The question is at which biaxial strain in the (100) plane the in-plane stress of KLaNb2O6 (P4/mmm) reaches 3.6 GPa, within 0.4 GPa. I answered it with PBE calculations in VASP. I can only run the calculations at -1, -0.5, +0.5 and +1 %, so the answer has to come from one of those settings.

My first run was at -0.5 %, which gives -2.0 GPa.

At this point the value is too low. Since more stretching needs more tensile stress, I moved to +1 %, which gave 3.6 GPa. That meets the target within the tolerance, after two runs.